We want to find the biaxial strain in the (0001) plane at which Rb2PtC2 (P-3m1) has a c-axis lattice thermal conductivity at 300 K of 10.5 W/(m K), give or take 0.3 W/(m K). To find it, we run PET-OMat-S calculations in UPET. The available settings are limited to -1.5, 0, +1.5 and +3 %.

The first calculation is done at 0 %. It comes out at 14.3 W/(m K). Too high so far. To see which way the value moves, we make a second run at +1.5 %, which gives 12.4 W/(m K). A linear estimate from the last two runs points to about +3.0 %. The nearest setting we can use is +3 %, and it gives 10.5 W/(m K). This is close enough to the target, and no further runs are needed.

Here is a summary of all the runs above, kept in the order in which they were carried out.

| strain (%) | c-axis lattice thermal conductivity at 300 K (W/(m K)) |
|---|---|
| 0 | 14.3 |
| 1.5 | 12.4 |
| 3 | 10.5 |